At which biaxial strain in the (10-10) plane does the maximum zone-centre phonon frequency without LO shift of LiNbO2 (P6_3/mmc) reach 681.5 cm⁻¹, within 2.0 cm⁻¹? Calculations with PET-OMat-S+D3(BJ) in UPET answer this. Calculations can be done for -2, -1, 0, +1 and +2 % and for no other setting.

At 0 %, the first run yields 698.2 cm⁻¹. This is too high. One run does not show which way to go. A second run at +2 % gives 680.1 cm⁻¹. The result lies within the tolerance. No further runs are needed. Between the runs, the interpolated setting for exactly 681.5 cm⁻¹ is about +1.85 %.